**The band gap of Si4SnC5 (P3m1) as a function of biaxial strain in the (11-20) plane**

The question here: at what biaxial strain in the (11-20) plane does the band gap of Si4SnC5 (P3m1) reach 0.61 eV, within 0.01 eV? We answer it with PBE calculations in GPAW 26.7.0. Calculations can be done at 0, +0.5, +1 and +1.5 % and at no other settings.

A first run at 0 % comes out at 0.65 eV. We started at the edge of the range and landed too high. From here the search can only go one way, so we try +1 %. This gives 0.57 eV. A linear estimate from the last two points puts the target near +0.50 %, so we run at +0.5 %, the closest setting, and get 0.61 eV. That meets the target: at +0.5 %, the value is 0.61 eV, after three runs in total.